We run the unnamed code with PBEsol on Sc2Ge2O7 (C2/m) and change the biaxial strain in the (100) plane until the mean nearest-neighbour distance lands on 1.8210 Å, within 0.0020 Å. We can only run calculations at -3, -1.5, 0, +1.5 and +3 %, so those are the settings we have to work with.

We start at 0 % and get 1.8103 Å. Right now we are too low. Here the physics helps: stretching a crystal usually moves its atoms apart. That points us to +1.5 %, which gives 1.8162 Å.

A straight line through our last two results says about +2.7 %. We pick +3 %, the setting nearest to it, and get 1.8238 Å. Between +1.5 % and +3 % there is no other setting, and the target of 1.8210 Å lies between their results. Neither is within the tolerance, so we report the closer one, +3 %, with 1.8238 Å. Linear interpolation puts the target at about +2.4 %.